Density of Ga8As7P (Cm) against share of Ga replaced by Al, aiming for a target value

Runs with GFN1-xTB in tblite 0.8.0 are used to pin down the share of Ga replaced by Al at which the density of Ga8As7P (Cm) equals 4.01 g/cm³, to within 0.04 g/cm³. Only 0, 25, 62.5 and 75 % are on offer as run settings.

A first calculation at 62.5 % comes out at 4.17 g/cm³. The value is above the target. With only one point the direction is unknown, so we try 0 %, which gives 4.85 g/cm³.

Drawing a straight line through the last two points puts the target near 77 %. We run the nearest available setting, 75 %, and get 4.02 g/cm³. That is near enough to 4.01 g/cm³. Search finished after three runs.